This section describes a search among 12 crystals with the wurtzite structure for a band gap of 1.991 eV, within a tolerance of 0.100 eV. Each candidate was calculated in turn with PW91 as implemented in FLEUR MaX-R8.1. All structures were taken from an earlier relaxation with PBE.

The table below lists the mean atomic mass of each candidate, which is already known.

| candidate | mean atomic mass (u) |
|---|---|
| SiGe | 50 |
| AlP | 29 |
| AlN | 20 |
| WC | 98 |
| AlSb | 74 |
| NbAs | 84 |
| CdSe | 96 |
| GaN | 42 |
| WP | 107 |
| HgTe | 164 |
| InSb | 118 |
| MgS | 28 |

Among crystals with the wurtzite structure, a higher mean atomic mass mostly goes with a smaller band gap, according to earlier results. This guides which candidate to try next.

For the first candidate, WP, the calculation yields a band gap of 0.000 eV.

The value lies below the target. A crystal with a lower mean atomic mass is therefore next: GaN, whose mean atomic mass is 42 u. It gives 1.716 eV.

A straight line through the last two results puts the target at a mean atomic mass of about 32 u. Of the candidates left, AlP comes nearest (29 u), and it gives 1.973 eV.

This crystal satisfies the target of 1.991 eV, which ends the search.